# Finding a crystal with a given minimum direct gap among crystals that contain phosphorus

This section identifies which of 14 crystals that contain phosphorus has a minimum direct gap of 1.58 eV, within 0.07 eV. We calculated candidates one by one with GLLB-SC in GPAW 26.7.0. The crystal structures had been relaxed beforehand with HSE06.

The mean atomic mass of each candidate is known and given in the table.

\begin{tabular}{lr}
\hline
candidate & mean atomic mass (u) \\
\hline
Al3BP4 (Amm2) & 26.96 \\
SrCa2PN (P4/mmm) & 42.55 \\
CdSiP2 (I-42d) & 50.61 \\
B8SbAsP6 (Amm2) & 29.31 \\
KMg4As2P (P4/mmm) & 39.64 \\
InP (wurtzite) & 72.90 \\
ZnGeP2 (I-42d) & 49.99 \\
Al3InP4 (Amm2) & 39.96 \\
GaInAsP (Pmm2) & 72.61 \\
MgBe3Ge4P8 (C2) & 36.85 \\
InP (zinc blende) & 72.90 \\
SiSnPb2P4 (I-4) & 85.64 \\
Zn4SiSn3P8 (C2) & 55.85 \\
CdGeP2 (I-42d) & 61.75 \\
\hline
\end{tabular}

For crystals that contain phosphorus, earlier results show that the minimum direct gap is mostly smaller where the mean atomic mass is higher. The search made use of this.

The first calculation, for KMg4As2P, gives 2.75 eV. To lower the result, we chose InP (wurtzite), whose mean atomic mass is higher (72.90 u). This gives 1.48 eV. A straight line through the last two results puts the target at a mean atomic mass of about 70.28 u. Of the remaining candidates, GaInAsP comes nearest (72.61 u). It gives 0.85 eV. GaInAsP does not follow the rule of thumb, since its result lies further from the target. The mean atomic mass is not the only factor. To raise the result, we chose CdSiP2, whose mean atomic mass is lower (50.61 u). This gives 2.37 eV. A linear estimate places the target near a mean atomic mass of 62.04 u. The closest remaining candidate is CdGeP2, with 61.75 u, which gives 1.59 eV. This crystal meets the target of 1.58 eV, and the search ends.